The question here is at which biaxial strain in the (001) plane the density of SiO2 (rutile) reaches 4.042 g/cm³, within 0.020 g/cm³. We answer it with PBEsol calculations in VASP 6.6.1. The available settings are -3, -1.5, 0, +1.5 and +3 %, and no others can be run.

The first result, at +1.5 %, is 4.134 g/cm³. The value so far is too high. Since stretching a crystal usually lowers its density, the next setting to try is +3 %, and it gives 4.041 g/cm³. This is close enough to the target of 4.042 g/cm³, which ends the search after two runs.